It was to be determined at which biaxial strain in the (001) plane the minimum direct gap of TiO2 (I4_1/amd) comes to 2.660 eV within 0.010 eV. Calculations were performed with VASP 6.6.1 at the r2SCAN level. Prior to these calculations, the structures were relaxed with PBE. Runs are available at -1.2, 0, +1.2 and +2.4 % only.

The search was started at 0 %. The result was 2.784 eV. The first value lies above the target. To establish which way to proceed, a second run was carried out at -1.2 %. The result was 2.873 eV.

A straight line through the last two runs reaches the target at about +1.7 %. The nearest available setting, +1.2 %, was used next and gave 2.714 eV. According to a straight line through the last two runs, the target lies at about +2.0 %. The closest setting available, +2.4 %, gave 2.656 eV. This lies within the tolerance, and the search is ended.